We seek a crystal among 8 crystals that contain bismuth with a formation energy of -0.40 eV/atom, within 0.08 eV/atom. The formation energy is computed for one candidate at a time. The calculations use SevenNet-0+D3(BJ) in SevenNet 0.13.0.

Each candidate's mean nearest-neighbour distance was calculated before. The values are listed here.

```
candidate           mean nearest-neighbour distance (Å)
BiSbTe3 (R-3m)                                    3.067
Bi2TeSe2 (Cm)                                     2.937
NaSn2BiO6 (P4/mmm)                                2.180
Bi3As5O12 (P1)                                    1.853
LaSc3Bi2O9 (Cm)                                   2.146
LaGa2BiO6 (R3)                                    2.056
BiF3 (Pnma)                                       2.399
Bi2BrClO2 (P2_1/m)                                2.585
```

Earlier results for crystals that contain bismuth show a pattern. Those with a larger mean nearest-neighbour distance mostly have a higher formation energy. This guides the choice. First candidate: Bi2BrClO2, with a formation energy of -1.40 eV/atom. The value falls short of the target. We pick a larger mean nearest-neighbour distance. BiSbTe3 has 3.067 Å and yields -0.20 eV/atom. The last two results define a straight line. It reaches the target at a mean nearest-neighbour distance of roughly 2.987 Å. The nearest candidate left is Bi2TeSe2, at 2.937 Å, which gives -0.37 eV/atom. That is the crystal we wanted. The search took three runs.